## Finding the share of B replaced by P that gives Fe3CoB4 (Pm) the right lattice parameter b

The aim here is to find the share of B replaced by P at which the lattice parameter b of Fe3CoB4 (Pm) reaches 3.0339 Å, within 0.0100 Å. Calculations with PET-OMat-S in UPET provide the answer. Runs are available at 0, 6.25, 12.5 and 25 % and at no other settings.

To begin with, a run at 12.5 % gives 3.0860 Å. Too high, then. With just one result there is no telling which way to turn, so the search tries 6.25 % next and obtains 3.0273 Å. With that, the target of 3.0339 Å is met within the tolerance, and two runs turned out to be enough. Interpolation suggests that precisely 3.0339 Å corresponds to a setting of about 6.95 %.